Task: among 11 crystals of space group P-3m1, find one with a maximum zone-centre phonon frequency without LO shift of 263.8 cm⁻¹ ± 7.0 cm⁻¹. Candidates are calculated one by one with PBE+D3(BJ) in the unnamed plane-wave code.

Earlier calculations give the mean nearest-neighbour distance of all candidates. They are collected in the following table.

```
candidate,mean nearest-neighbour distance (Å)
HfTiTe4,2.8114
Hf2TiSe6,2.6295
Ti2SnS6,2.4692
Mo2Se3S,2.4856
W2Se3S,2.4931
ZrHf2S6,2.5461
Re2TeSe3,2.5540
ZrPtSe2S2,2.5325
PtSn2,2.7146
Mo2TeSe3,2.5615
Bi3Te2O,2.8566
```

Previous results show that, for crystals of space group P-3m1, the mean nearest-neighbour distances and maximum zone-centre phonon frequencies without LO shift mostly move in opposite directions: a larger mean nearest-neighbour distance goes with a lower maximum zone-centre phonon frequency without LO shift. The choice was made accordingly.

1. For Ti2SnS6, taken first, the maximum zone-centre phonon frequency without LO shift is found to be 382.2 cm⁻¹.
2. Above target, hence a candidate with a larger mean nearest-neighbour distance: Hf2TiSe6 (mean nearest-neighbour distance 2.6295 Å) gives 278.7 cm⁻¹.
3. The value exceeds the target. A larger mean nearest-neighbour distance is chosen, that of PtSn2 (2.7146 Å), giving 164.0 cm⁻¹.

Result after three runs: the interval from 2.6295 Å to 2.7146 Å is indicated for the mean nearest-neighbour distance, but no candidate left untried lies inside it. The nearest value was 278.7 cm⁻¹, found for Hf2TiSe6. The search is recorded as ending without a match.